There are 12 crystals that contain bismuth. We need one with an effective electron mass of 0.225 mₑ within 0.020 mₑ. Each candidate is run separately with PBE in VASP. The table lists the band gap for each candidate, from earlier calculations.

```
candidate,structure,band gap (eV)
K2BiSbO6,R3,1.521
Rb2Al2BiSbO7,P3m1,3.255
Zr4Co4BiSb3,P-43m,1.018
Lu2YBi3O9,P31m,2.113
GaIn2BiSe6,R3,0.692
TaPb2BiO6,Amm2,1.841
NaPb2BiO6,P4mm,0.295
GeSn3Bi4O14,R-3m,2.664
YBiO4,I4_1/amd,0.800
Sr2TaBiO6,I4/m,2.707
Sr2Bi2BrClO4,Amm2,3.243
LaSc2BiO6,P3m1,1.781
```

Guide for the choice: among crystals that contain bismuth, a larger band gap has mostly come with a larger effective electron mass in earlier results.

The first run is on LaSc2BiO6. It gives 0.625 mₑ. The result is above target. We move to a smaller band gap and pick YBiO4 (0.800 eV). Result: 0.235 mₑ. This is the crystal that was looked for. The search ends after two runs.